The volume per atom of Mg2SiO4 (Pnma) should come to 10.44 Å³, within 0.03 Å³. The question is which pressure achieves this, and PBE calculations in VASP 6.6.1 settle it. Runs were possible at a fixed set of values, namely 0, 2.5, 5 and 7.5 GPa.

A first run at 0 GPa returns 10.66 Å³.

The result is too high. Basic physics says that pressure lowers the volume per atom. This makes 5 GPa the sensible next setting. It returns 10.25 Å³.

Drawing a straight line through the last two results points to about 2.7 GPa. The closest setting we can use is 2.5 GPa. It gives 10.44 Å³.

That counts as a match for 10.44 Å³. The search stops after three runs.